Finding the pressure that gives AlN (rock salt) a chosen band gap

We seek the pressure at which AlN (rock salt) has a band gap of 6.22 eV, to within 0.01 eV, and we use G0W0@PBE in ABINIT to find it. The geometries rest on PBEsol, with which we relax each crystal before the calculations reported here. Our calculations admit no settings other than 0, 1.5, 3 and 6 GPa.

The search opens with a run at 1.5 GPa. It yields 6.15 eV. The result lies below the target. Since a single run does not show the direction, we try 3 GPa next and obtain 6.22 eV. After two runs, the setting 3 GPa yields 6.22 eV and so meets the target.